The aim here is to identify, among 11 crystals that contain carbon, a crystal whose band gap equals 7.21 eV within 0.20 eV. Candidates are calculated one after another with r2SCAN+D3(BJ) in the unnamed plane-wave code. The table below lists the mean nearest-neighbour distance of each candidate, taken from earlier calculations.

```
candidate    structure  mean nearest-neighbour distance (Å)
Nb5CN4            R-3m                                2.189
AgCNO               Cm                                1.442
H5C9Cl             P-1                                1.209
TiNbCN          P4/mmm                                2.161
NbV2C3           P-3m1                                2.110
Si5Ge2C5            Cm                                1.829
CO2               Pnma                                1.160
Tl4TeSeC2          R3m                                2.420
H3SeC4          P2_1/c                                1.216
SiCO4            P-6m2                                1.418
H2SeC10O2F4        P-1                                1.316
```

For crystals that contain carbon, earlier results suggest that a larger mean nearest-neighbour distance usually accompanies a smaller band gap, and the candidates are chosen with this in mind. The search begins with AgCNO, whose band gap is calculated to be 2.62 eV. Since the value falls short of the target, the next candidate should have a smaller mean nearest-neighbour distance. The choice falls on H5C9Cl (1.209 Å), which gives 1.25 eV. The result for H5C9Cl has moved away from the target, contrary to the rule of thumb, which indicates that the mean nearest-neighbour distance is not the only factor involved. The search nonetheless continues. Being too low, this value points to a crystal with a smaller mean nearest-neighbour distance. CO2, with 1.160 Å, is calculated next and gives 7.34 eV. The calculation for CO2 gives 7.34 eV, which meets the target after three runs.